We have 9 films that contain sulfur and want the one whose ionisation energy is 4.94 eV, give or take 0.09 eV. Using HSE06 in VASP, we compute the ionisation energy candidate by candidate. Before these calculations, the crystal structures were relaxed with a different method, PBEsol. We start from known values. Earlier calculations give the following band gaps:

```
candidate         crystal structure    film  band gap (eV)
Mg2SnS3(010)                   Immm   5.5 Å          2.760
Mg5Se2S3(010)                    Cm   4.1 Å          4.336
TiSnS4(110)                    Imma  10.0 Å          1.688
Sc2GeS4(100)                  I-4m2   7.8 Å          1.395
GeSn2Te2S(11-20)               P3m1   6.3 Å          0.669
Pb4Se3S(110)                 P4/mmm  15.1 Å          1.157
Pb2TeS(11-20)                  R-3m   8.7 Å          1.646
MgZn2CdS4(11-20)               P3m1   9.8 Å          3.574
Pb6SeS5(10-10)                P-3m1   7.3 Å          1.504
```

For films that contain sulfur, earlier results suggest a simple rule: a larger band gap mostly means a higher ionisation energy. We follow it here.

Starting with Pb6SeS5(10-10), we get 5.48 eV. Since the result is above the target, we pick GeSn2Te2S(11-20), with a smaller band gap of 0.669 eV. Result: 4.69 eV. A linear estimate from the last two results points to a band gap of roughly 0.933 eV. The closest remaining candidate is Pb4Se3S(110), at 1.157 eV, which gives 4.65 eV. Contrary to the tendency, the result for Pb4Se3S(110) moves away from the target. Other factors besides the band gap matter, and we go on. Since the result is below the target, we pick Sc2GeS4(100), with a larger band gap of 1.395 eV. Result: 4.97 eV. That matches 4.94 eV within the tolerance, so this crystal is our answer.